## Matching a target formation energy within a set of crystals that contain lead

This section searches 11 crystals that contain lead for a formation energy of −0.7296 eV/atom within 0.1000 eV/atom. Each candidate is calculated in turn with r2SCAN in VASP 6.6.1.

Earlier calculations give the mean nearest-neighbour distance of each candidate, as the following table lists.

```json
[
  {"candidate": "BaScNbPbO6", "structure": "R3", "mean nearest-neighbour distance (Å)": 2.143},
  {"candidate": "CsPbI2Br", "structure": "P4/mmm", "mean nearest-neighbour distance (Å)": 3.325},
  {"candidate": "SrZr2PbO6", "structure": "I-42m", "mean nearest-neighbour distance (Å)": 2.204},
  {"candidate": "Ti4Pb2O9F2", "structure": "C2/m", "mean nearest-neighbour distance (Å)": 1.990},
  {"candidate": "HfSnPb2O6", "structure": "P4mm", "mean nearest-neighbour distance (Å)": 2.143},
  {"candidate": "Pb2SeS", "structure": "P-3m1", "mean nearest-neighbour distance (Å)": 3.031},
  {"candidate": "SrSn2PbSe6", "structure": "Imm2", "mean nearest-neighbour distance (Å)": 2.779},
  {"candidate": "AuPdPb4", "structure": "I422", "mean nearest-neighbour distance (Å)": 3.017},
  {"candidate": "ZnCu2PbSe4", "structure": "I-4", "mean nearest-neighbour distance (Å)": 2.453},
  {"candidate": "BaZr2PbO6", "structure": "I-42m", "mean nearest-neighbour distance (Å)": 2.230},
  {"candidate": "BaMg2Pb", "structure": "P4/mmm", "mean nearest-neighbour distance (Å)": 3.339}
]
```

The choice follows a trend from earlier results for crystals that contain lead: where the mean nearest-neighbour distance is larger, the formation energy is mostly higher as well. The search starts at SrZr2PbO6, whose formation energy is −3.1917 eV/atom. This is too low, so we turn to a crystal with a larger mean nearest-neighbour distance: Pb2SeS, with 3.031 Å, which gives −0.6758 eV/atom. With this value within the tolerance, the search has found its crystal after two runs.